Among 11 crystals that contain germanium, one with a mean nearest-neighbour distance of 2.3704 Å, within 0.0400 Å, was sought. The mean nearest-neighbour distance was calculated for one candidate at a time with VASP at the LAK level.

The following table lists the candidates together with their known mean atomic mass.

| candidate | structure | mean atomic mass (u) |
|---|---|---|
| GeSn | wurtzite | 95.67 |
| Cs3AuGe4 | Pmmn | 110.78 |
| Si5Ge7 | P3m1 | 54.07 |
| GeSnO4 | Pnc2 | 42.56 |
| GeSe2 | I-42d | 76.86 |
| GeSnC4 | P3m1 | 39.90 |
| HfGeO4 | I4_1/a | 52.52 |
| Rb2PtGe2 | P-3m1 | 102.26 |
| ZnGeO3 | R3c | 37.20 |
| Si2GeSn | P-4m2 | 61.88 |
| Ge3C5 | P-43m | 34.74 |

Since, for crystals that contain germanium, a higher mean atomic mass has mostly been accompanied by a larger mean nearest-neighbour distance in earlier results, candidates are chosen with this in view.

The calculations began with HfGeO4, whose mean nearest-neighbour distance came out as 1.8512 Å. A result below the target was obtained, so GeSe2 was selected, having a higher mean atomic mass of 76.86 u. The calculation gave 2.3953 Å. The target of 2.3704 Å is thus met within the tolerance, and the search is concluded after two runs.